The aim is to find the biaxial strain in the (0001) plane at which the mean nearest-neighbour distance of LaCrGe3 (P6_3/mmc) reaches 2.5615 Å, to within 0.0020 Å. This is answered with PBEsol calculations in VASP. The available runs are restricted to -3, -2, -1 and 0 %.

A first calculation at 0 % returns 2.5925 Å. It is known that stretching a crystal usually moves its atoms apart. With the present value too high, the search therefore moves to -2 %, which returns 2.5617 Å. This falls within tolerance, so the search is complete after two runs.